### Finding the biaxial strain in the (010) plane that gives Zr2Hf4C3N3 (Cm) a chosen density

We want the biaxial strain in the (010) plane at which Zr2Hf4C3N3 (Cm) has a density of 10.855 g/cm³. A deviation of up to 0.040 g/cm³ is acceptable. The calculations use MACE-MPA-0 in MACE 0.3.16. Only the settings -2.4, -1.2, 0, +1.2 and +2.4 % are open to us.

First run: at +2.4 %, the result is 10.665 g/cm³. So far the value is too low. We know that stretching a crystal usually lowers its density. The search therefore moves to 0 %. The result is 11.034 g/cm³. A straight line through the last two runs reaches the target at about +1.2 %. The nearest available setting is +1.2 %. It gives 10.850 g/cm³. With 10.850 g/cm³ at +1.2 %, the target of 10.855 g/cm³ is met. The search ends after three runs.